Which of 12 films with (101) faces has a work function of 5.7 eV, within 0.1 eV? We calculate the work function with LDA in VASP, one candidate at a time.

The table lists the mean nearest-neighbour distance of every candidate, taken from earlier calculations.

```
candidate        crystal structure                     film  mean nearest-neighbour distance (Å)
NiCu(101)                   P4/mmm                    8.0 Å                                 2.41
Mg2Ni(101)                  I4/mcm                    5.9 Å                                 2.47
Fe2B(101)                   I4/mcm                    6.3 Å                                 2.04
CuO(101)                  P4_2/mmc                   10.0 Å                                 1.85
Hf10Al2Si3(101)                  –  10 Å, Al at the surface                                 2.69
Ta2Ni(101)                  I4/mcm                    9.4 Å                                 2.49
AlNi2Cu(101)                     –   8 Å, Al at the surface                                 2.43
Ni2CuAg(101)                     –   8 Å, Ag at the surface                                 2.42
Hf10Si3Ge2(101)                  –  10 Å, Ge at the surface                                 2.68
Ni2CuRu(101)                     –   8 Å, Ru at the surface                                 2.43
Hf2Si(101)                  I4/mcm                    4.0 Å                                 2.68
Hf10Ga2Si3(101)                  –  10 Å, Ga at the surface                                 2.68
```

The choice follows a trend seen in earlier results for films with (101) faces. Those with a larger mean nearest-neighbour distance mostly have a smaller work function. First we calculate Hf10Si3Ge2(101), which gives a work function of 3.8 eV. The value is too low. Next comes CuO(101), whose mean nearest-neighbour distance of 1.85 Å is smaller, and it gives 5.7 eV. So this is the crystal we want. The search takes two runs in total.